The question here is which biaxial strain in the (11-20) plane gives Ge3N4 (P31c) a mean nearest-neighbour distance of 1.8440 Å, within 0.0009 Å. We calculate the mean nearest-neighbour distance with CHGNet 0.3.0, using the chgnet package. Our runs are limited to the settings -1.5, 0, +1.5 and +3 %.

We start at 0 % and obtain 1.8526 Å. The current value is too high, and stretching a crystal usually moves its atoms apart. The next setting is therefore −1.5 %. It returns 1.8439 Å.

This meets the target of 1.8440 Å within the tolerance, and the search finishes after two runs. By interpolation between the runs, the value of exactly 1.8440 Å corresponds to about −1.48 %.